# Finding the strain along [001] under uniaxial stress that gives NbH2 (fluorite) a chosen c-axis phonon-limited resistivity at 300 K

The aim is to find the strain along [001] under uniaxial stress that brings the c-axis phonon-limited resistivity at 300 K of NbH2 (fluorite) to 13.14 μΩ cm, to within 0.10 μΩ cm. Each run is a calculation with PBEsol in the unnamed plane-wave code. Calculations are available only at -2.4, -1.2, +1.2 and +2.4 %.

Starting at -1.2 %, the result is 12.08 μΩ cm. The result lies below the target. Since one run cannot show the direction, a second one is made at +1.2 %. It yields 10.97 μΩ cm. Drawing a straight line through the last two results puts the target near -3.5 %. The run is made at -2.4 %, the nearest available setting, and gives 13.13 μΩ cm. This meets the target of 13.14 μΩ cm within the tolerance, which ends the search.